## On the biaxial strain in the (010) plane at which GaIn4Sb2As3 (Cm) attains a prescribed volume per atom

At what biaxial strain in the (010) plane does the volume per atom of GaIn4Sb2As3 (Cm) come to 28.6 Å³, within a tolerance of 0.1 Å³? This is settled by calculations at the PET-OMAD-S+D3(BJ) level in UPET 0.3.1. Calculations are, however, available only at -1.6, -0.8, 0, +0.8 and +1.6 %, so the answer must be drawn from these settings alone.

Starting at 0 %, one obtains 28.4 Å³.

It is known that stretching a crystal usually gives it more volume. As the result obtained so far is too low, the search moves accordingly to +0.8 %, where the value is 28.6 Å³.

This agrees with the target of 28.6 Å³ to within the tolerance, and the search ends after two runs.